For Sn4Se3S5 (single layer), the share of Sn replaced by Ge is changed until the lattice parameter b is 12.397 Å, within 0.040 Å. All runs are done with PBEsol in GPAW 26.7.0. Only the values 0, 25, 50, 75 and 100 % can be sampled in the calculations.

We start at 100 %. The result is 11.922 Å. Run one used the outermost setting, and the value came out too low. The remaining settings are all on one side. The search moved to 50 %. This run gave 12.411 Å. This meets the target of 12.397 Å within the tolerance. The search ends. Between the runs, an interpolation puts the exact value of 12.397 Å at about 51.4 %.